# Screening crystals of space group P3m1 that contain germanium for a given density

One candidate at a time, MACE-MPA-0 calculations in MACE give the density of 11 crystals of space group P3m1 that contain germanium, until one reaches 5.09 g/cm³ within 0.20 g/cm³. The table below gives the known mean atomic mass of every candidate.

| candidate | mean atomic mass (u) |
|---|---|
| Si2Ge2SnC | 55 |
| Si2GeC3 | 27 |
| CdGeN2 | 53 |
| TaGaGeC | 84 |
| V4GeSnC4 | 44 |
| Co5Ni2Si2Ge2 | 56 |
| Si11Ge | 32 |
| Sr3GeTe | 93 |
| CdGeCO | 53 |
| Ta4GeSnC4 | 96 |
| HfTa2NbCo6Ge2 | 94 |

Earlier results for crystals of space group P3m1 that contain germanium show that those with a higher mean atomic mass mostly have a higher density. This guides the choice among the candidates.

We begin with Co5Ni2Si2Ge2. Its density comes out as 7.82 g/cm³. The last value is too high. A lower mean atomic mass points to Si11Ge, at 32 u, which gives 2.56 g/cm³. Based on a straight line through the last two values, the target lies at a mean atomic mass of approximately 44 u. The closest candidate not yet calculated is V4GeSnC4, at 44 u, and its result is 5.50 g/cm³. No crystal meeting the condition was found in three runs. Taken together with the guiding rule, the results narrow the wanted mean atomic mass to the interval between 32 u and 44 u. The untried candidates all lie outside it, so the search ends. The closest value obtained was 5.50 g/cm³, for V4GeSnC4.